Which of 10 films that contain zirconium has an ionisation energy of 7.76 eV, within 0.20 eV? To find out, we calculate the ionisation energy for one candidate after another with HSE06 in VASP 6.6.1. Before these calculations, all structures were relaxed with PBE. Below is the band gap of every candidate as obtained in earlier calculations.

```
candidate         crystal structure                    film  band gap (eV)
ZrHfO4(100)                    Cmmm                  10.3 Å           4.16
ZrSiN2O(010)                     Cc                   8.6 Å           3.67
Zr3Ti3S4O8(001)                   –   8 Å, S at the surface           2.50
ZrSiC2(11-20)                P6_3mc                   8.3 Å           1.70
ZrTiO4(100)                       –   8 Å, O at the surface           4.53
Zr2Ti2SO7(100)                    –   8 Å, S at the surface           4.19
MgZrN2(11-20)                  R-3m                   4.8 Å           0.78
Zr3Hf2O10(100)                    –  9 Å, Hf at the surface           4.49
Zr3Ti3Se4O8(001)                  –  8 Å, Se at the surface           1.93
ZrO2(110)                  I4_1/amd                   7.1 Å           4.79
```

The choice is guided by a pattern seen in earlier results for films that contain zirconium: a larger band gap mostly comes with a higher ionisation energy.

1. The first candidate is Zr3Ti3Se4O8(001), and its ionisation energy comes out as 6.73 eV.
2. Below target. The next choice is Zr3Ti3S4O8(001), with a larger band gap of 2.50 eV. Its result is 7.46 eV.
3. Below target. A candidate with a larger band gap is taken: ZrSiN2O(010), band gap = 3.67 eV, giving 6.75 eV.
4. For ZrSiN2O(010) the result went away from the target despite its band gap, a reminder that the rule of thumb is only rough. The search continues. Because the result is too low, we choose ZrTiO4(100) next, whose band gap of 4.53 eV is larger. Its value is 7.85 eV.

This is the crystal we were looking for, so the search ends here, after four runs.